Tuning the lattice parameter a of CsBr (CsCl type) by share of Br replaced by I

At which share of Br replaced by I does the lattice parameter a of CsBr (CsCl type) reach 4.39 Å, within 0.01 Å? This is answered here by calculations with AM05 in SIESTA 5.4.2. For reference, the available settings are 0, 25, 50, 75 and 100 %, and no others.

We begin at 50 %, which gives 4.46 Å. Since the result is too high and the direction is not yet known, the next run is at 25 %. It yields 4.39 Å. This lies within the tolerance, so the search ends after two runs.